Here the task is to tune the pressure until the change in volume per atom of TiTaSi3Ge (C2) is -2.782 %, within 0.100 %. The runs are done with PBE in CP2K 2026.2. Keep in mind that runs exist for 1.5, 3, 4.5 and 6 GPa only.

The first run, at 1.5 GPa, gives -0.997 %. Our first run sat at the end of the range of settings, and its value came out too high. Only settings on one side remain, so we try 3 GPa next, which gives -1.938 %. A linear estimate based on the last two runs points to about 4.3 GPa. We take the nearest available setting, 4.5 GPa, which gives -2.832 %. This lies within the tolerance of the target, so no further runs are needed.